Task: which of 10 crystals of space group P-62m that contain tellurium has a mean nearest-neighbour distance of 3.15 Å, within 0.03 Å? We calculate the mean nearest-neighbour distance with PBEsol in Quantum ESPRESSO, one candidate at a time.

Below is the mean atomic mass of each candidate. These values are already known.

| candidate | mean atomic mass (u) |
|---|---|
| Sc6GaTe2 | 66.1 |
| V3Ag2TeS6 | 57.4 |
| V3Au2TeS6 | 72.2 |
| Sc6CoTe2 | 64.9 |
| Sc6RhTe2 | 69.8 |
| Sc12MnCoTe4 | 64.7 |
| KTe | 83.3 |
| V3Cu2TeS6 | 50.0 |
| K5AgTe3 | 76.2 |
| Zr6NiTe2 | 95.7 |

For crystals of space group P-62m that contain tellurium, earlier results show that a higher mean atomic mass mostly goes with a larger mean nearest-neighbour distance. We use this to pick the next candidate.

First we calculate Sc6CoTe2. Its mean nearest-neighbour distance is 2.80 Å.

The result is too low. Next comes a crystal with a higher mean atomic mass. We take K5AgTe3 (76.2 u) and get 3.12 Å.

This matches the target of 3.15 Å. The search ends here.